For RuWN (P4/nmm), the strain along [100] under uniaxial stress is sought at which the volume per atom equals 11.63 Å³ within a tolerance of 0.01 Å³. The volume per atom is calculated with r2SCAN using VASP. Calculations are available only at -2.4, -1.2, 0, +1.2 and +2.4 %.

The search begins at +2.4 %, where the result is 11.67 Å³. Stretching a crystal usually gives it more volume, as is known. As the value so far is too high, the search continues with +1.2 %, which produces 11.62 Å³. The value is thus close enough to the target of 11.63 Å³, and the search concludes. Interpolated between the calculated points, exactly 11.63 Å³ would be attained at about +1.44 %.